### Finding the pressure that gives NbVN2 (P3m1) a desired mean nearest-neighbour distance

For NbVN2 (P3m1), the pressure is sought at which its mean nearest-neighbour distance comes to 1.9004 Å, within 0.0007 Å, by means of PBE calculations performed with Quantum ESPRESSO 7.5. Calculations are available only at 0, 1.5, 3 and 6 GPa, so the answer can be given only in terms of these settings.

The search begins at 0 GPa, where the calculation yields 1.9080 Å. The present value is too high. Given that pressure usually brings the atoms closer together, the appropriate step is towards 3 GPa, and the run at that setting returned 1.9003 Å.

With this value inside the tolerance, the search is complete, having taken two runs in total. Interpolation between the calculated points places the setting for exactly 1.9004 Å at about 2.96 GPa.